Calculations with PBE, run in GPAW, are used to find the pressure that gives LaSc2BiO6 (P3m1) a band gap of 1.957 eV within 0.010 eV. Runs can be carried out at the following settings only: 0, 2.5, 5 and 7.5 GPa.

A first run is made at 0 GPa. It gives 1.753 eV. Since the first run was made at an extreme setting and returned a value that was too low, the search can continue in one direction only. The next run used 2.5 GPa and gave 1.866 eV. The last two runs, joined by a straight line, point to about 4.5 GPa. At 5 GPa, the nearest setting available, the result is 1.958 eV. This agrees with the target of 1.957 eV within the tolerance. The search stops.

All runs described above are listed below in the order in which they were made.

\begin{tabular}{lr}
\hline
pressure (GPa) & band gap (eV) \\
\hline
0 & 1.753 \\
2.5 & 1.866 \\
5 & 1.958 \\
\hline
\end{tabular}